We look for a lattice parameter a of 9.42 Å, within 0.10 Å, among 10 crystals of space group F-43m that contain sulfur. Each candidate is calculated separately. The method is SevenNet-l3i5, the program SevenNet 0.13.0.

For each candidate we already know the mean atomic mass:

```
candidate,mean atomic mass (u)
LiMn4CuS8,39.1
CaSO4,22.7
CrFeNi4S8,42.8
Lu4MgHgS8,84.4
CuSO4,26.6
LiHf4CuS8,74.4
MoSBr,69.3
AlMo4S8,51.3
HgSO4,49.4
InBSF4,33.4
```

Earlier results hold a useful hint for crystals of space group F-43m that contain sulfur. Those with a higher mean atomic mass tend to have a larger lattice parameter a. So the mean atomic mass guides the search.

We start with InBSF4. The result is 7.27 Å.

The value is below the target. Next comes MoSBr, whose mean atomic mass is higher at 69.3 u. The result is 10.10 Å.

This lies above the target. So we move to a lower mean atomic mass. AlMo4S8 has 51.3 u and gives 9.82 Å.

Too high. We need a lower mean atomic mass, so we take CrFeNi4S8 (42.8 u). It gives 9.49 Å.

With this crystal the search is complete.